Screening crystals that contain selenium for a target minimum direct gap

Among 11 crystals that contain selenium, we look for a minimum direct gap of 2.65 eV, allowing 0.07 eV. Candidates are calculated one after another with r2SCAN+D3(BJ) in VASP. We start from the volume per atom of the candidates, as found in earlier calculations.

```
candidate            volume per atom (Å³)
ScSbSe3 (R3m)                      25.367
InSe (P6_3/mmc)                    29.677
WMoSe3S (Cm)                       19.906
AlSe (R3m)                         24.855
Al2Ga6Te3Se3S2 (Pm)                26.045
W2Mo2Se7S (Pm)                     20.186
Mo4Te3SeS4 (Pm)                    21.446
In2SeS (P6_3mc)                    28.050
Lu2SeO2 (P-3m1)                    15.720
Bi4Sb2Se3 (P-3m1)                  30.073
HfSeS (P2_1/m)                     23.805
```

Since earlier results for crystals that contain selenium mostly pair a larger volume per atom with a smaller minimum direct gap, we choose candidates accordingly. Starting with Al2Ga6Te3Se3S2, we obtain a minimum direct gap of 1.32 eV. The result is below the target. Next is Lu2SeO2, with a smaller volume per atom of 15.720 Å³, giving 2.61 eV. This is the crystal we were after, which completes the search.